The question is which of 8 crystals that contain phosphorus has a minimum direct gap of 0.211 eV, within 0.030 eV. The minimum direct gap is calculated for one candidate at a time with PBE+D3 in SIESTA 5.4.2. The geometries were not optimized with the present method. They had been relaxed with r2SCAN in advance.

For all candidates, the mean atomic mass is available beforehand, as listed below.

| candidate | mean atomic mass (u) |
|---|---|
| CdP2 (P2_1/c) | 58 |
| CaCd2P2 (P-3m1) | 65 |
| In8AsP7 (Cm) | 76 |
| Cu3PSe4 (Pmn2_1) | 67 |
| AlGa2In3P6 (Cm) | 58 |
| Mg3P2 (Pn-3m) | 27 |
| HgP2 (P2_1/c) | 88 |
| ZnP2 (P2_1/c) | 42 |

Earlier results show a trend for crystals that contain phosphorus: those with a higher mean atomic mass mostly have a smaller minimum direct gap. Candidates are chosen with this in mind.

For ZnP2, the first candidate, the result is 0.767 eV. The result lies above the target. Moving to a higher mean atomic mass, the next candidate is Cu3PSe4 (67 u), which gives 0.214 eV. The result matches the target of 0.211 eV within the tolerance, so this crystal is the one sought, found after two runs.